### Screening crystals of four elements for a specified band gap

Find, among 11 crystals of four elements, one with a band gap of 4.5 eV within 0.2 eV. Each candidate is calculated in turn with r2SCAN in VASP 6.6.1.

Start from mean nearest-neighbour distance, known for each candidate from earlier calculations.

| candidate | structure | mean nearest-neighbour distance (Å) |
|---|---|---|
| ZnCd2HgS4 | P1 | 2.440 |
| Cd3BiSbAs2 | P-6m2 | 2.711 |
| TlCuSeS | Pmm2 | 2.411 |
| Ca10ZnCdO12 | C2/m | 2.345 |
| La2NiHgO6 | R-3 | 2.032 |
| ZrSi3Ge2C2 | Pm | 2.037 |
| AlInAsP | Pmn2_1 | 2.430 |
| Cd4Si3GeN8 | P1 | 1.881 |
| Ge4SnTe2S3 | R3m | 2.675 |
| ZrHfSi2O8 | Pm | 1.733 |
| Ni4WMo3Se16 | C2 | 2.428 |

For crystals of four elements, earlier results show that those with a larger mean nearest-neighbour distance mostly have a smaller band gap, so the choice follows mean nearest-neighbour distance. Calculating Ni4WMo3Se16 first yields a band gap of 0.0 eV. The result is below the target, so we move to a smaller mean nearest-neighbour distance and take ZrHfSi2O8, at 1.733 Å. Result: 4.8 eV. The last two results, on a straight line, meet the target at a mean nearest-neighbour distance of about 1.776 Å. Nearest among those left: Cd4Si3GeN8, 1.881 Å, giving 1.8 eV. After three runs, the search for 4.5 eV stops without a match. The results and the search rule require a mean nearest-neighbour distance between 1.733 Å and 1.881 Å, and none of the remaining candidates lies in that interval. The nearest value found was 4.8 eV, for ZrHfSi2O8.